## A screen of crystals that contain copper for a chosen volume per atom

Which of 15 crystals that contain copper has a volume per atom of 12.126 Å³, within 0.300 Å³? To answer this, we run SevenNet-0 calculations in SevenNet, one candidate at a time. The table below lists the known mean atomic mass of each candidate.

| candidate | mean atomic mass (u) |
|---|---|
| Cu2TeSe (P-6m2) | 83 |
| Cr2CuS4 (I4_1/amd) | 42 |
| Mg2CdCu3P4 (P-42m) | 48 |
| In2CuAg4Pd (Pmm2) | 104 |
| Al3CuPt (P3m1) | 68 |
| CuAg2Se3C3N3 (Cm) | 50 |
| Cu3O4 (Fd-3m) | 36 |
| GaCuF4 (R-3m) | 35 |
| Al3NiCu (P3m1) | 41 |
| Cu4Ag3Pt (Pmm2) | 97 |
| In2NiCu2Au (P3m1) | 102 |
| MgCuO3 (R-3) | 27 |
| CoNiCuRh (C2) | 71 |
| AlInCu (half-Heusler) | 68 |
| ZnCuO2 (P-4m2) | 40 |

The choice follows a trend from earlier results. In crystals that contain copper, the volume per atom is mostly larger when the mean atomic mass is higher.

The search opens with GaCuF4, which gives 11.309 Å³. Since the last value is too low, the next candidate is Al3NiCu, with a higher mean atomic mass of 41 u. We obtain 14.379 Å³. The last two results suggest, by a straight line, a mean atomic mass of about 37 u for the target. Among the candidates left, Cu3O4 (36 u) is nearest, and its result is 10.291 Å³. From a linear estimate based on the last two results, we expect the target near a mean atomic mass of 38 u. The nearest remaining candidate is ZnCuO2, at 40 u, which yields 12.102 Å³. The result falls within the tolerance, so this is the crystal the search is after.